Finding a crystal with a chosen density among crystals that contain silver

This section searches 15 crystals that contain silver for a density of 6.217 g/cm³, with a tolerance of 0.400 g/cm³. The density is calculated for each candidate in turn, with r2SCAN in the unnamed code.

The table below gives the mean atomic mass of every candidate, which is known in advance.

```
candidate,structure,mean atomic mass (u)
CaY6Ag,P-6m2,85
YAgSn,P-62m,105
Ag2SnTe3,Cmc2_1,120
InAgGeSe4,I-4,87
TlAgTe2,I-4m2,142
LiNb2AgO6,R3,40
ScZrAg3Hg3,Pm,133
Cu2AgSbSe4,I-42m,84
Ag3PS4,Pmn2_1,60
Rb2AgPdF6,I4/mmm,50
Ag2Au7,P-31m,177
ZnAgF3,cubic perovskite,46
Ni3Ag2Sn2,Cm,90
GaAg6Sn,P-6m2,104
NiAgW2,Pmmm,134
```

In earlier results for crystals that contain silver, mean atomic mass and density have mostly risen together, a higher mean atomic mass going with a higher density. This helps decide which candidate to try.

1. Starting with NiAgW2, the density comes out at 15.086 g/cm³.
2. That is too high, so a crystal with a lower mean atomic mass comes next: LiNb2AgO6, whose mean atomic mass is 40 u. It gives 5.649 g/cm³.
3. On a straight line through the two latest results, the target corresponds to a mean atomic mass near 46 u. Next is ZnAgF3, the closest of those left at 46 u. It gives 6.044 g/cm³.

Since the value is within the tolerance, this crystal is the answer, and no further crystals need to be checked.